This entry seeks the biaxial strain in the (010) plane at which BeCd2HgTe4 (Pm) has a volume per atom of 32.75 Å³. A deviation of 0.06 Å³ is accepted. The runs use PBE in VASP 6.6.1. Only the settings -1.5, -0.75, 0, +0.75 and +1.5 % are available for runs.

Starting at 0 % gives a value of 32.50 Å³. It is known that stretching a crystal usually gives it more volume. The value reached so far is too low. The next run therefore uses +0.75 %. Its result is 32.79 Å³. The tolerance is met. The search is complete after two runs. By interpolation, the value of 32.75 Å³ lies at about +0.647 %.